I sought, among 8 crystals of space group P-6m2 that contain carbon, a crystal with a density of states near the Fermi level of 0.573 states/eV per atom within 0.010 states/eV per atom. The density of states near the Fermi level was computed with LDA in CP2K 2026.2, one candidate at a time. Before these calculations, I relaxed the structures with a different method, r2SCAN. The following table shows the mean atomic mass for each candidate, known in advance.

```
candidate,mean atomic mass (u)
ScGa3C3,41.45
Ti4InGeC2,50.37
MgTi4InC2,44.33
Ti4AlInC2,44.66
KHgCO3F,45.53
Ti4AlAsC2,39.67
RbHgCO3F,52.15
Ti4InSnC2,56.13
```

In earlier results for crystals of space group P-6m2 that contain carbon, the mean atomic mass and the density of states near the Fermi level have mostly moved in opposite directions, a higher mean atomic mass going with a lower density of states near the Fermi level. I follow this trend in picking the next candidate.

1. For RbHgCO3F, the first candidate, I obtain 0.330 states/eV per atom.
2. Too low. The next choice is therefore Ti4AlInC2, with a lower mean atomic mass of 44.66 u. Its result is 0.326 states/eV per atom.
3. With Ti4AlInC2 the value went the wrong way, against the expected tendency. Clearly the mean atomic mass does not settle the matter alone, and the search goes on. Since the value falls short of the target, the next candidate should have a lower mean atomic mass. I chose Ti4AlAsC2 (39.67 u) and obtained 0.581 states/eV per atom.

The search is over: this is the crystal that meets the target of 0.573 states/eV per atom.